We look for the strain along [1-100] under uniaxial stress that brings the volume per atom of GaInP2 (P3m1) to 23.497 Å³ within 0.020 Å³, using PBE in VASP 6.6.1. Runs are possible at -3, -2, -1 and 0 %, and at no other setting.

We start at 0 % and obtain 23.615 Å³.

We know that stretching a crystal usually gives it more volume. With the current value too high, this points to -1 %, which yields 23.493 Å³.

We accept this result, since it falls within the tolerance around the target 23.497 Å³. The search ends after two runs.